At what share of In replaced by Ga does the mean nearest-neighbour distance of In2SbP (P-4m2) reach 2.517 Å, within 0.006 Å? To be settled by PBEsol calculations in VASP 6.6.1. Possible settings for the runs: 0, 25, 50, 75 and 100 % only.

Starting at 75 % gives 2.480 Å. Result below target, direction not yet known. A further run at 25 % gives 2.534 Å. The last two runs, joined by a straight line, meet the target at roughly 41 %. Using 50 %, the nearest available, gives 2.518 Å. Inside the tolerance, so search finished. Total: three runs.